The question was which of 13 films with (11-20) faces had an electron affinity of 3.99 eV, within 0.03 eV. The electron affinity was calculated with PBE+D3(BJ) in VASP, one candidate at a time. Relaxation of the crystal structures had been carried out earlier, with PBEsol.

Values of the band gap, known for each candidate from earlier work, are given in the table below.

| candidate | crystal structure | film | band gap (eV) |
|---|---|---|---|
| SiGe2Sn(11-20) | R3m | 8.2 Å, H-capped | 1.043 |
| Ga5As3P2(11-20) | R3m | 7.9 Å | 1.047 |
| Zn2SeS(11-20) | R3m | 3.9 Å | 2.665 |
| CdZnS2(11-20) | P3m1 | 5.9 Å | 2.351 |
| MgZn3S4(11-20) | P3m1 | 9.6 Å | 2.806 |
| SiSn3(11-20) | P3m1 | 8.8 Å, H-capped | 1.170 |
| Ga2InSb2As(11-20) | P3m1 | 8.6 Å | 0.728 |
| CdTe(11-20) | wurtzite | 9.2 Å | 1.726 |
| Al4PN3(11-20) | P3m1 | 8.2 Å | 1.004 |
| AlInAsP(11-20) | P3m1 | 8.1 Å | 1.484 |
| BaSrPI(11-20) | R3m | 9.2 Å | 1.283 |
| GaInSbAs(11-20) | R3m | 6.5 Å | 0.209 |
| ZnSe(11-20) | wurtzite | 8.0 Å | 2.223 |

For films with (11-20) faces, earlier work had found that the electron affinity tended to be smaller when the band gap was larger. This served as a guide in choosing candidates.

For SiSn3(11-20), the first candidate, the electron affinity was 3.50 eV. Too low a value led to Ga2InSb2As(11-20), whose band gap of 0.728 eV was smaller. The calculation gave 3.90 eV. As the value was below the target, GaInSbAs(11-20) was calculated next, having a smaller band gap, 0.209 eV. It gave 4.51 eV. The search ended without a match. Taken together with the rule that had guided it, the results indicated that the desired crystal would have its band gap between 0.209 eV and 0.728 eV, yet none of the candidates still untried fell within that range. The nearest value obtained was that of Ga2InSb2As(11-20), at 3.90 eV.